The aim is the pressure giving WMoSe4 (P-3m1) a lattice parameter c of 25.22 Å, within 0.07 Å, found by rev-vdW-DF2 calculations in VASP 6.6.1. The computed data cover only the settings 0, 1.5, 3 and 6 GPa.

At 6 GPa the result is 24.68 Å. The result is too low, and because pressure usually shortens the lattice parameters, the correction points toward 1.5 GPa. The run there gives 25.56 Å.

A linear estimate places the target at about 3.2 GPa. The run at the nearest setting, 3 GPa, yields 25.19 Å. As this lies within the tolerance, no further runs are needed. The search took three runs.

The following table lists all runs in chronological order.

```
pressure (GPa)  c (Å)
6               24.68
1.5             25.56
3               25.19
```